At which biaxial strain in the (111) plane does the volume per atom of Nb3Sn (Cu3Au type) come to 18.997 Å³, within 0.005 Å³? The search answers this with SevenNet-l3i5 calculations in SevenNet 0.13.0. Calculations are available only at -1.5, -1, -0.5 and 0 %.

The search starts at −0.5 %. The result is 19.030 Å³. A result that is too high calls for a change of setting. The change is chosen because stretching a crystal usually gives it more volume. −1.5 % is taken next. It yields 18.962 Å³. A straight line through the last two runs reaches the target at about −0.99 %. The nearest available setting is −1 %. It gives 18.997 Å³. This is within the tolerance. The search ends here.